The question is which biaxial strain in the (010) plane gives Pt2SiGe (Pmn2_1) a density of 12.602 g/cm³, within 0.006 g/cm³. It is answered by calculations with PET-OMat-S, carried out in UPET. Calculations are available only at the following settings: -0.5, 0, +0.5 and +1 %.

Starting at 0 %, the result is 12.688 g/cm³. The next run uses +1 % and gives 12.605 g/cm³. This choice follows from the value so far being too high, since stretching a crystal usually lowers its density. As this falls within the tolerance, the search is complete.